### Locating, among crystals that contain carbon, a crystal of given minimum direct gap

Which of 8 crystals that contain carbon reaches a minimum direct gap of 0.845 eV, within 0.090 eV? To answer this, I computed the minimum direct gap of one candidate at a time with PBEsol+D3(BJ) in GPAW. The crystal structures were relaxed beforehand with r2SCAN+D3(BJ). I list below the mean atomic mass of each candidate, which is known in advance.

| candidate | structure | mean atomic mass (u) |
|---|---|---|
| H4CSN2 | Pnma | 9.5 |
| SiCN2 | Pmn2_1 | 17.0 |
| H2C3S2 | P2_1/c | 14.6 |
| H2Se6C7 | P-1 | 37.3 |
| H4C5 | P2_1/c | 7.1 |
| H13C14S2N2 | P-1 | 8.8 |
| Te6H2C7 | P-1 | 56.8 |
| H3SeC4 | P2_1/c | 16.3 |

The choice of candidates was guided by earlier results for crystals that contain carbon, in which a higher mean atomic mass was mostly accompanied by a smaller minimum direct gap.

1. I began with H2C3S2 and found a minimum direct gap of 1.256 eV.
2. That is too high. Moving to a higher mean atomic mass, I calculated SiCN2, whose mean atomic mass is 17.0 u, and found 2.303 eV.
3. The calculation for SiCN2 departs from the rule of thumb, moving away from the target. Other factors besides the mean atomic mass evidently play a role. I proceeded with the search. Since the result is above the target, the next candidate was H2Se6C7, with a higher mean atomic mass of 37.3 u. This gave 0.909 eV.

The crystal thus meets the criterion, and the search was complete after three runs.